**Selecting from crystals that contain titanium on the basis of formation energy**

Which of 8 crystals that contain titanium has a formation energy of -0.87 eV/atom, within 0.06 eV/atom? The formation energy is calculated with PBE in Quantum ESPRESSO for one candidate at a time. The mean nearest-neighbour distance of each candidate is known from earlier calculations and is listed below.

```
candidate          structure  mean nearest-neighbour distance (Å)
YTiO3       cubic perovskite                                2.104
TiW                   P4/mmm                                2.678
TiPtSiGe              Pmn2_1                                2.567
Y2ZrHf2Ti3              Fmm2                                2.997
ZrTiC2                  Pmmn                                2.221
TiTaN2                 P-6m2                                2.190
ZrTiSi4               P2_1/m                                2.538
TiCo6W                 P-6m2                                2.469
```

Among crystals that contain titanium, a larger mean nearest-neighbour distance has mostly gone with a higher formation energy in earlier results, and this guides the search. The search starts with TiCo6W, which gives -0.15 eV/atom. Next, because the value is too high, comes ZrTiC2, whose mean nearest-neighbour distance of 2.221 Å is smaller. Its result is -0.84 eV/atom. The crystal thus meets the target within the tolerance, and the search ended.